**Searching crystals that contain gallium for a crystal with a given volume per atom**

Target: a volume per atom of 18.077 Å³, within 0.600 Å³, among 13 crystals that contain gallium. Each candidate is calculated with rev-vdW-DF2 in CP2K, one after the other. The mean atomic mass of each candidate is already known and is listed below.

```
candidate    structure  mean atomic mass (u)
GaIn3Sb4         P-43m                 112.7
Ga2B2Sb3As          Pm                  75.2
GaPt2Bi           Pmmn                 167.2
Sc3GaC           Pm-3m                  43.3
GaAsTeSe2          R3m                  86.0
Ca2GaPb           Amm2                  89.3
AlGaTeSe2          R3m                  76.4
TaGaCd2As4        Pmm2                  96.9
LuGa3       Cu3Au type                  96.0
ScGaN2          P4/mmm                  35.7
GaGe2SbS5         P3m1                  55.2
AlGaSbAs           R3m                  73.3
Ga2InSb3          Imm2                 103.3
```

The choice of candidate follows a trend from earlier results for crystals that contain gallium: where the mean atomic mass is higher, the volume per atom is mostly larger as well.

For ScGaN2, the first candidate, the result is 10.730 Å³.

With the value too low, AlGaSbAs follows, with a higher mean atomic mass of 73.3 u. It yields 27.029 Å³.

Linear estimate from the last two results: a mean atomic mass of about 52.6 u. Nearest candidate left: GaGe2SbS5, with 55.2 u, giving 21.074 Å³.

A straight line through the last two results puts the target at a mean atomic mass of about 46.1 u. Of the remaining candidates, Sc3GaC comes nearest, at 43.3 u, and gives 17.687 Å³.

This crystal meets the target of 18.077 Å³, found after four runs.